Volume per atom across crystals of space group R3m that contain nitrogen: locating a target value

To find a crystal with a volume per atom of 11.990 Å³ within 0.200 Å³ among 9 crystals of space group R3m that contain nitrogen, candidates are calculated one after another with PET-OMat-S+D3(BJ) in UPET.

For all candidates, the mean atomic mass is available beforehand:

| candidate | mean atomic mass (u) |
|---|---|
| Sc3AlInN5 | 34.67 |
| Sc4Al2GaN7 | 28.68 |
| LiInNCl | 42.80 |
| ZnSiN2 | 30.37 |
| Zr2BrN2Cl | 54.30 |
| ZnGeN2 | 41.51 |
| YSc4Al2N7 | 30.05 |
| ZnSnN2 | 53.03 |
| Y2Sc2AlN5 | 36.47 |

Earlier results show a trend among crystals of space group R3m that contain nitrogen: the mean atomic mass and the volume per atom mostly rise together, so a higher mean atomic mass points to a larger volume per atom. The candidates are chosen accordingly. YSc4Al2N7 comes first and gives 10.797 Å³. The value is too low, which points to a higher mean atomic mass. The next candidate, Sc3AlInN5 at 34.67 u, gives 10.923 Å³. The next candidate, Y2Sc2AlN5, has a higher mean atomic mass of 36.47 u, chosen because the last result was too low. Its result is 11.857 Å³. This crystal is the one sought, which ends the search after three runs.